Here the task is to find which share of Ba replaced by Sr gives BaClF (P4/nmm) a lattice parameter a of 4.207 Å, within 0.010 Å, and SevenNet-l3i5+D3(BJ) calculations in SevenNet 0.13.0 do the work. Keep in mind, though, that runs are possible at 0, 25, 50, 75 and 100 % and nowhere in between.

Beginning at 0 %, the result is 4.402 Å. The first run lay at the limit of the available settings, and its value is too high. Of the settings left, 25 % is taken next. The result is 4.340 Å.

Following a straight line through the last two results lands us near 79 %. Running at the closest setting, 75 %, we get 4.202 Å. That is close enough, and with three runs made the search is finished.